This page records a search for the strain along [001] under uniaxial stress that brings the volume per atom of MnIr (P4/mmm) to 13.678 Å³ (tolerance 0.007 Å³), using r2SCAN in the unnamed plane-wave code. Runs are possible at 0, +0.75, +1.5 and +2.25 % and at no other settings.

The first run, at 0 %, gives 13.660 Å³.

The result so far is too low. Since stretching a crystal usually gives it more volume, I moved to +0.75 %, which gives 13.693 Å³. Between 0 % and +0.75 % there is no further setting to try, and neither result is close enough to 13.678 Å³. The nearer of the two is +0.75 %, at 13.693 Å³. If the result changed linearly between them, the target would be reached near +0.41 %.